We determine the strain along [100] under uniaxial stress at which the minimum direct gap of YAlGaN3 (Cm) reaches 2.447 eV, within 0.006 eV, using PBE calculations in SIESTA. Calculations are available only at -1.5, 0, +1.5 and +3 %.

We begin at 0 %, which gives 2.533 eV.

The result lies above the target. To establish the direction, a second run at +3 % is needed, and it gives 2.449 eV.

This result lies within the tolerance, which ends the search after two runs.